Searching crystals that contain platinum for a given net spin moment per atom

Candidates: 16 crystals that contain platinum. Target net spin moment per atom: 1.087 μB, within 0.060 μB. Method: revPBE in FLEUR MaX-R8.1, one candidate at a time. These calculations start from structures relaxed with PBE. The table lists the density of states near the Fermi level for each candidate. The values come from earlier calculations.

```
candidate              DOS within 0.2 eV of the Fermi level (states/eV per atom)
MnPtSb (half-Heusler)                                                       0.31
CoNiPt2 (Pmmm)                                                              1.16
NdPt5 (P6/mmm)                                                              3.40
FeNiPt2 (Pmmm)                                                              1.04
Fe3Co2Pt (Cmmm)                                                             0.93
CoNiPt2 (Cmmm)                                                              1.25
Ni3Pt (Cu3Au type)                                                          1.59
NiPdPt2 (Pmmm)                                                              1.52
Fe3Pt (Cu3Au type)                                                          1.09
NiPt2 (fluorite)                                                            1.23
Mn3NiPdPt (Pmm2)                                                            0.46
Co2NiPt (I4/mmm)                                                            1.09
Fe2Ni3Pt3 (Cmmm)                                                            0.78
DyPtBi (half-Heusler)                                                       5.34
MnFePt6 (P4/mmm)                                                            0.80
ErPtBi (half-Heusler)                                                       5.90
```

For crystals that contain platinum, density of states near the Fermi level and net spin moment per atom tend to move in opposite directions. Earlier results show a higher density of states near the Fermi level mostly paired with a smaller net spin moment per atom. This steers the choice. The search starts with Fe3Co2Pt. The result is 2.054 μB. Too high. NdPt5, with a higher density of states near the Fermi level of 3.40 states/eV per atom, comes next. It yields 0.520 μB. That is too low. The next candidate has a lower density of states near the Fermi level: Ni3Pt, at 1.59 states/eV per atom. It gives 0.635 μB. The value lies below the target. A candidate with a lower density of states near the Fermi level is needed. FeNiPt2, at 1.04 states/eV per atom, gives 1.087 μB. This crystal fits the requirement. No further candidates are needed.